Screening films with (11-20) faces for a specified ionisation energy

Among 15 films with (11-20) faces, we seek an ionisation energy of 5.22 eV, allowing a deviation of 0.05 eV. Calculations with PBEsol in VASP proceed one candidate at a time. The following table gives, for every candidate, the mean nearest-neighbour distance known from earlier calculations.

| candidate | crystal structure | film | mean nearest-neighbour distance (Å) |
|---|---|---|---|
| PbSbAsO6(11-20) | P312 | 7.7 Å | 1.8998 |
| GaIn2P3(11-20) | P3m1 | 4.1 Å | 2.3895 |
| AlGaPN(11-20) | P3m1 | 3.5 Å | 1.9189 |
| Al2BiAs(11-20) | P3m1 | 6.4 Å | 2.5199 |
| ScInO3(11-20) | P6_3/mmc | 6.9 Å | 2.0214 |
| Zn2SeS(11-20) | R3m | 7.8 Å | 2.3045 |
| AlTlAsP(11-20) | P3m1 | 6.2 Å | 2.4453 |
| AlIn4As5(11-20) | R3m | 6.4 Å | 2.5750 |
| ZnCdO2(11-20) | R3m | 5.0 Å | 1.9467 |
| Pb5Te2Se2S(11-20) | R3m | 6.6 Å | 2.7990 |
| AlInP2(11-20) | P3m1 | 6.0 Å | 2.3863 |
| NaBiS2(11-20) | R-3m | 8.0 Å | 2.6223 |
| Al4GaP5(11-20) | R3m | 7.7 Å | 2.3339 |
| Al5AsP2N2(11-20) | R3m | 5.4 Å | 2.1036 |
| La2SO2(11-20) | P-3m1 | 8.0 Å | 2.4043 |

The choice of the next candidate follows a trend seen in earlier results for films with (11-20) faces: a larger mean nearest-neighbour distance mostly comes with a lower ionisation energy. We take Pb5Te2Se2S(11-20) first and obtain an ionisation energy of 4.58 eV. This result is too low, so we turn to a crystal with a smaller mean nearest-neighbour distance: AlIn4As5(11-20), whose mean nearest-neighbour distance is 2.5750 Å. It gives 5.03 eV. The last two results, joined by a straight line, point to a mean nearest-neighbour distance of about 2.4804 Å. Of the candidates left, AlTlAsP(11-20) (2.4453 Å) comes closest, and its calculation returns 5.24 eV. This is the crystal the search looks for, and the search ends after three runs.